The aim is to find the biaxial strain in the (0001) plane at which Cd2PbSe2S (P-3m1) attains a density of 7.20 g/cm³ (tolerance 0.01 g/cm³). Calculations with WC in SIESTA 5.4.2 are used to answer this. The admissible settings are limited to 0, +1.2, +2.4 and +3.6 %.

A first calculation is made at 0 %, with the result 7.28 g/cm³. At this stage the result is too high. It is known that stretching a crystal usually lowers its density. The search therefore moves to +2.4 %, where the value is 7.12 g/cm³. The straight line through the previous two results meets the target at about +1.2 %. Taking the nearest available setting, +1.2 %, the value obtained is 7.20 g/cm³. The value is sufficiently close to the target of 7.20 g/cm³, and the search is complete after three runs.

The complete record of runs, in the order in which they were made, is as follows.

| strain (%) | density (g/cm³) |
|---|---|
| 0 | 7.28 |
| 2.4 | 7.12 |
| 1.2 | 7.20 |